## Setting the lattice parameter c of Co6WMo (P-6m2) by variation of pressure

Target: lattice parameter c of Co6WMo (P-6m2) equal to 4.044 Å, within 0.004 Å. The pressure needed is found from PBE calculations in VASP. Runs are possible only at the following settings: 0, 5, 10, 15 and 20 GPa.

A first run at 0 GPa gives 4.087 Å. Because pressure usually shortens the lattice parameters, and the value obtained so far is too high, the search was moved to 5 GPa. This run gave 4.063 Å. The last two runs, joined by a straight line, put the target near 9.0 GPa. At 10 GPa, the nearest available setting, 4.042 Å is obtained. This meets the target of 4.044 Å within the tolerance. No further runs were made.